### Crystals of four elements: locating a crystal with a chosen formation energy

This search covers 9 crystals of four elements. We seek a formation energy of -2.11 eV/atom within 0.07 eV/atom. Each candidate is calculated in turn with PBEsol in GPAW 26.7.0. The mean nearest-neighbour distance of the candidates, from earlier calculations, is listed below.

```
candidate         mean nearest-neighbour distance (Å)
Si3Ge8Sn6C3 (Pm)                               2.2950
CdSnPbTe3 (P3m1)                               3.0806
ZrHfSiSe6 (P3m1)                               2.6437
Ba2CaWO6 (I4/m)                                2.1336
HfZn2GeO6 (R3)                                 1.9396
Hf2Ti2Si3Ge (Pm)                               2.5261
Mg2ZnHgO4 (P4mm)                               2.0581
BaCd2AsP (P4mm)                                2.7435
TaMo3CN (Cm)                                   2.0985
```

In earlier results for crystals of four elements, a higher formation energy mostly comes with a larger mean nearest-neighbour distance. Candidates are chosen with this in mind.

We start with Mg2ZnHgO4. It gives -1.68 eV/atom. This is too high, so a crystal with a smaller mean nearest-neighbour distance is next: HfZn2GeO6, with 1.9396 Å. It gives -2.12 eV/atom. This crystal matches the target of -2.11 eV/atom. No further candidates are needed.